To pin down the biaxial strain in the (001) plane at which Sr2HfTiO6 (I4/m) had a minimum direct gap of 2.74 eV, within 0.01 eV, a series of PBEsol runs was made in VASP 6.6.1. Only a fixed set of settings was available for the simulations: -1.5, -1, -0.5 and 0 %.

The first run, at -1 %, gave 2.82 eV. Too high, and with only one point the direction was unknown. A second run at -0.5 % gave 2.78 eV. According to a linear estimate from the last two points, the target lay at about 0.00 %. The run at 0 %, the nearest setting, gave 2.74 eV. This result fell within the tolerance, so no further runs were needed. In all, the search took three runs.